Among 16 crystals of the NiAs type, we want one whose longitudinal speed of sound comes to 5.88 km/s, within 0.20 km/s. The calculations use PBEsol in the unnamed plane-wave code, one candidate at a time. The table below lists the mean nearest-neighbour distance for each candidate, taken from earlier calculations.

| candidate | mean nearest-neighbour distance (Å) |
|---|---|
| NbAs | 2.619 |
| SiSn | 2.808 |
| NbC | 2.224 |
| ZnCu | 2.565 |
| ZrSi | 2.726 |
| AuPb | 2.879 |
| ScSe | 2.713 |
| NiTe | 2.610 |
| ZrTe | 2.898 |
| HfN | 2.253 |
| TiAl | 2.832 |
| SiGe | 2.606 |
| NbN | 2.194 |
| PtPb | 2.784 |
| AuSn | 2.816 |
| SiC | 2.029 |

For crystals of the NiAs type, a larger mean nearest-neighbour distance mostly goes with a lower longitudinal speed of sound, as earlier results show. That helps us decide which candidate to try.

For AuPb, the first one we try, the longitudinal speed of sound is 2.68 km/s. Too low. So we look for a smaller mean nearest-neighbour distance and choose ZnCu, at 2.565 Å. Its result is 4.79 km/s. That is too low, so next we try a crystal with a smaller mean nearest-neighbour distance: HfN, whose mean nearest-neighbour distance is 2.253 Å. It gives 6.08 km/s. That is the crystal we wanted. The search ends here.